The target is a volume per atom of 29.572 Å³ for PbSe (rock salt). A deviation of up to 0.060 Å³ is acceptable. We change the biaxial strain in the (001) plane and calculate with PBEsol in VASP. Keep in mind that only a few settings are available. They are 0, +0.75, +1.5 and +2.25 %.

Let us start with 0 %. The result is 28.423 Å³.

The current value is too low. Here the physics helps, since stretching a crystal usually gives it more volume. The next setting is therefore +0.75 %. It gives 28.815 Å³.

A linear estimate from the last two runs points to about +2.20 %. We cannot use that exact value. The closest setting is +2.25 %, and it gives 29.604 Å³.

We have hit the target within the tolerance. The search is over.